Selecting the pressure for a given density in Ca2LaPC (P4mm)

For Ca2LaPC (P4mm), the pressure is to be found at which the density equals 3.98 g/cm³ within 0.03 g/cm³. To this end, a series of calculations is performed in VASP with PBEsol. Runs were possible at 0, 2, 4 and 6 GPa only, and the discussion below is confined to these settings.

The first calculation, at 0 GPa, gives 3.54 g/cm³. At 4 GPa, the calculation gives 4.00 g/cm³. This setting was selected because the preceding value was too low and because pressure raises the density. With this result, the target of 3.98 g/cm³ is met within the tolerance, and the search concludes after two runs.